## A screen of films that contain calcium by ionisation energy

Among 11 films that contain calcium, we look for one with an ionisation energy of 4.771 eV, within 0.200 eV, calculating each candidate separately with PBEsol in GPAW. Below, the mean nearest-neighbour distance of each candidate is given as found in earlier calculations.

```
candidate,crystal structure,film,mean nearest-neighbour distance (Å)
CaTe(110),rock salt,4.5 Å,2.991
CaYAsS(110),P4/mmm,5.7 Å,2.805
Ca3AsN(001),Pnma,13.3 Å,2.463
CaMgTe2(11-20),P3m1,11.8 Å,2.822
CaHgF4(010),Cmmm,11.1 Å,2.223
CaSeO4(001),I4_1/a,8.7 Å,1.784
CaBr2(001),Pnnm,4.3 Å,2.767
CaS(001),rock salt,11.3 Å,2.792
Ca2AuBi(110),Heusler,5.3 Å,3.028
SrCaTi2O6(100),I-42m,5.4 Å,1.948
CaSO4(001),Cmcm,3.5 Å,1.640
```

Within films that contain calcium, those with a larger mean nearest-neighbour distance have mostly shown a lower ionisation energy in earlier results, and this guides the search. First in line is CaYAsS(110), with a calculated value of 4.160 eV. Too low. A smaller mean nearest-neighbour distance should help, so CaBr2(001) (2.767 Å) comes next and yields 7.418 eV. Too high. A larger mean nearest-neighbour distance should help, so CaS(001) (2.792 Å) comes next and yields 4.872 eV. With this result, the search has found its crystal after three runs.